At what strain along [0001] under uniaxial stress does the volume per atom of TiNbAlC (P-3m1) come to 14.10 Å³, within 0.02 Å³? This is answered by calculations with PET-OMAD-S, carried out in UPET 0.3.1. Within this data set, results can only be looked up at 0, +1.2, +2.4 and +3.6 %.

Starting at +2.4 %, the calculation gives 14.16 Å³.

The current value is too high, and stretching a crystal usually gives it more volume. The search therefore moves to +1.2 %, which gives 14.06 Å³. The results for +1.2 % and +2.4 % bracket the target of 14.10 Å³. These are neighbouring settings, and neither gives a result inside the tolerance. The best available is +1.2 %, which gives 14.06 Å³. Drawing a straight line between the two results, the target would be reached at about +1.7 %.